# Crystals of space group I4mm that contain nitrogen screened by density

Task: among 12 crystals of space group I4mm that contain nitrogen, find one with a density of 8.64 g/cm³, within 0.10 g/cm³. The density is calculated one candidate at a time with PBEsol in VASP 6.6.1.

Known in advance, the mean atomic mass of each candidate is listed below:

| candidate | mean atomic mass (u) |
|---|---|
| Ti2TaC2N | 52 |
| Zr4Hf3C2N5 | 71 |
| HfTiVN3 | 53 |
| Hf2CrCN2 | 75 |
| YAlInN3 | 45 |
| LuScGaN3 | 55 |
| ZrHfVN3 | 60 |
| HfTi2C2N | 52 |
| Hf2NbC2N | 81 |
| HfTi2N2O | 53 |
| HfRuMoN3 | 70 |
| Nb3MoCN2 | 59 |

In earlier results on crystals of space group I4mm that contain nitrogen, mean atomic masses and densities mostly rise together: a higher mean atomic mass, a higher density. That guides the choice.

The first candidate is ZrHfVN3. Its density comes out as 9.31 g/cm³. Too high. A crystal with a lower mean atomic mass comes next: HfTiVN3, at 53 u. It gives 8.93 g/cm³. The last two points suggest, on a straight line, a mean atomic mass of about 48 u. With 45 u, YAlInN3 is the closest remaining choice, giving 6.27 g/cm³. To bring the value up, the next candidate has a higher mean atomic mass: Ti2TaC2N (52 u). It returns 8.60 g/cm³. The search ends here, after four runs. This crystal is the one sought.